Data on crystals of space group P4/mmm that contain oxygen: selection by volume per atom

Sought: a crystal among 10 crystals of space group P4/mmm that contain oxygen whose volume per atom is 9.545 Å³, within 0.300 Å³. The volume per atom is obtained with PET-OMat-S in UPET, for one candidate at a time.

Below, the mean atomic mass, already known for every candidate, is listed.

```
candidate,mean atomic mass (u)
MoSeO2,51.73
Sr2HfSnO6,56.84
Sr2VCrO6,37.42
KScHf2O6,53.70
Ba3CaP2O,75.72
NiCuO2,38.56
Sr2HfMnO6,50.47
BaSn2PbO6,67.79
SrCaAl2O6,27.77
BaCrO2,55.33
```

In the earlier results for crystals of space group P4/mmm that contain oxygen, the volume per atom was mostly larger for crystals whose mean atomic mass is higher. This trend guided the order in which candidates were examined.

The first candidate is Sr2HfMnO6, and its volume per atom comes out as 13.059 Å³. With the result too high, NiCuO2 is taken next, as its mean atomic mass of 38.56 u is lower. It gives 9.467 Å³. The target 9.545 Å³ is thereby met, so this crystal was taken as the one looked for.